Among 14 crystals of space group R3m that contain selenium, we look for one with a band gap of 2.5 eV, within 0.1 eV. Each candidate is calculated in turn, using PBEsol in FLEUR MaX-R8.1. Structural relaxation was carried out earlier with r2SCAN and not repeated for these calculations.

As a guide, the following table lists the mean atomic mass of each candidate, which is known beforehand.

```
candidate    mean atomic mass (u)
GeSnSeS                     75.59
Tl3AsSe3                   132.14
Ge4PbTe2Se3                 98.98
Zn3Cd2Te4Se                101.03
MgSe                        51.64
Zn5TeSeS3                   62.97
Hg5TeSeS3                  130.57
Cd5Te2SeS2                  96.03
BiSbSe3                    113.53
HgPbTeSe                   153.59
Cd5TeSeS3                   86.48
GaHgSbSe                   117.76
VCu3SeS3                    52.09
Na3SbSeS3                   45.74
```

Earlier results for crystals of space group R3m that contain selenium show that those with a higher mean atomic mass mostly have a smaller band gap. This guides the choice of the next candidate.

For the first candidate, Cd5Te2SeS2, the calculation gives 0.0 eV.

The value is below the target, so we turn to a crystal with a lower mean atomic mass. For MgSe, at 51.64 u, the result is 2.5 eV.

That matches 2.5 eV within the tolerance, so this crystal is the one sought, found after two runs.